### Biaxial strain in the (001) plane required for a given density of NbWSi2Ge2 (Cm)

At which biaxial strain in the (001) plane does NbWSi2Ge2 (Cm) attain a density of 8.90 g/cm³, within 0.02 g/cm³? The question was addressed by a series of SevenNet-l3i5 calculations in SevenNet. Calculations are available only at -2, -1, 0, +1 and +2 %.

Starting at +2 % gave 8.71 g/cm³. Because stretching a crystal usually lowers its density, a result that is too low indicates on which side the next setting lies. +1 % was therefore run, giving 8.81 g/cm³. A linear estimate from the last two results places the target near +0.1 %. The closest available setting is 0 %, which gave 8.90 g/cm³. The target of 8.90 g/cm³ is thereby met within the tolerance, and the search was stopped.